Using PET-MAD-S 1.6 in UPET, we search for the biaxial strain in the (100) plane at which the in-plane stress of GaCuW2O8 (C2/c) equals −2.470 GPa to within 0.500 GPa. The only settings at which we can run the calculation are -2, -1, +1 and +2 %.

At +1 %, the first calculation gives a value of 2.463 GPa. So far the result is too high. Physics tells us that more stretching needs more tensile stress, and following that hint we move to −1 %, where the value comes out at −2.458 GPa. The result therefore lies close enough to the target of −2.470 GPa, and we stop after two runs.